**Finding a chosen ionisation energy among films with (10-10) faces**

Which of 14 films with (10-10) faces has an ionisation energy of 4.940 eV, within 0.060 eV? The ionisation energy is calculated for one candidate at a time. The calculations use HSE06 in VASP 6.6.1. The crystal structures were relaxed beforehand with PBEsol.

We start from known values. Earlier calculations give the band gap of all candidates, listed here.

<table>
<tr><th>candidate</th><th>crystal structure</th><th>film</th><th>band gap (eV)</th></tr>
<tr><td>Ge3Sn(10-10)</td><td>P-3m1</td><td>3.6 Å, H-capped</td><td>1.9</td></tr>
<tr><td>InSb(10-10)</td><td>wurtzite</td><td>8.0 Å</td><td>1.3</td></tr>
<tr><td>Ge(10-10)</td><td>P6_3/mmc</td><td>13.9 Å, H-capped</td><td>1.2</td></tr>
<tr><td>InN(10-10)</td><td>wurtzite</td><td>9.2 Å</td><td>1.0</td></tr>
<tr><td>ZnSe(10-10)</td><td>–</td><td>10 Å, Se at the surface</td><td>2.8</td></tr>
<tr><td>Zn3TeSe2(10-10)</td><td>–</td><td>10 Å, Te at the surface</td><td>2.1</td></tr>
<tr><td>ZnTe(10-10)</td><td>–</td><td>7 Å, Te at the surface</td><td>2.7</td></tr>
<tr><td>HgTe(10-10)</td><td>wurtzite</td><td>8.0 Å</td><td>1.3</td></tr>
<tr><td>Sn2PbSe2S(10-10)</td><td>P-3m1</td><td>3.6 Å</td><td>0.7</td></tr>
<tr><td>Cd4Se3S(10-10)</td><td>–</td><td>15 Å, S at the surface</td><td>2.1</td></tr>
<tr><td>SiC(10-10)</td><td>P6_3mc</td><td>8.0 Å, H-capped</td><td>3.8</td></tr>
<tr><td>BP(10-10)</td><td>wurtzite</td><td>5.5 Å</td><td>1.7</td></tr>
<tr><td>ZnBe3Cd2Te3Se3(10-10)</td><td>P31m</td><td>12.2 Å</td><td>2.7</td></tr>
<tr><td>LiSbTe2(10-10)</td><td>P-3m1</td><td>14.8 Å</td><td>1.2</td></tr>
</table>

For films with (10-10) faces, earlier results link two properties. When the band gap is larger, the ionisation energy is mostly higher. The search follows this trend.

First comes Ge(10-10). Its result is 4.604 eV. The value is too low. The next crystal, BP(10-10), has a larger band gap: 1.7 eV. It gives 5.943 eV. Too high. The next candidate needs a smaller band gap. That is InSb(10-10), at 1.3 eV. Its result is 4.932 eV. The search ends here. This crystal is the one sought.